Which of the 11 crystals of space group P-3m1 reaches a Young's modulus of 129 GPa, within 8 GPa? The candidates are calculated in turn with SevenNet-l3i5, using SevenNet.

Values of the volume per atom from earlier calculations are available for all candidates and are listed below.

```
candidate     volume per atom (Å³)
BaSr2HfTi2O9                13.158
MnCo9Pt2                    11.633
Co2IrSi6                    13.633
Cu3AuSn4                    20.348
Cs4PtRhF12                  20.105
AlInCu2S4                   21.126
Hf3Mo3Si2C4                 13.241
Cr3NiPb4                    23.052
Al2Mo4CN                    13.268
AlGaHg2O4                   13.090
Na3TaSb2O9                  12.464
```

Among crystals of space group P-3m1, a larger volume per atom has mostly been found together with a lower Young's modulus in earlier results. The search makes use of this. The calculation for Na3TaSb2O9, the first candidate, yields 265 GPa. Too high. We move to a larger volume per atom and take Cs4PtRhF12, whose volume per atom is 20.105 Å³. The result is 18 GPa. Too low. We move to a smaller volume per atom and take Co2IrSi6, whose volume per atom is 13.633 Å³. The result is 56 GPa. This is too low, so a crystal with a smaller volume per atom is chosen next: AlGaHg2O4, with a volume per atom of 13.090 Å³. It gives 103 GPa. After four runs, the search ends without a match. The results so far, together with the rule that guided the search, place the wanted crystal at a volume per atom between 12.464 Å³ and 13.090 Å³, yet none of the remaining candidates falls within that interval. The closest result was obtained for AlGaHg2O4, at 103 GPa.